At which strain along [0001] under uniaxial stress does the maximum zone-centre phonon frequency without LO shift of ScAl3O6 (R3) come to 693.22 cm⁻¹, within 1.00 cm⁻¹? I tried to answer this with PBEsol calculations in the unnamed plane-wave code. Only the following settings could be computed: 0, +1.2, +2.4 and +3.6 %.

The first calculation, at 0 %, comes out at 707.74 cm⁻¹.

At the edge of the available range, the first setting gives a value above the target. The search is thus restricted to one side. Setting +1.2 % is tried next and yields 700.71 cm⁻¹.

The linear estimate from the last two runs is about +2.5 %. The nearest setting I can use is +2.4 %, which gives 693.75 cm⁻¹.

This is within the tolerance, so the search is over.

The following table collects each of the runs mentioned so far, from first to last.

| strain (%) | max. phonon at Γ, no LO shift (cm⁻¹) |
|---|---|
| 0 | 707.74 |
| 1.2 | 700.71 |
| 2.4 | 693.75 |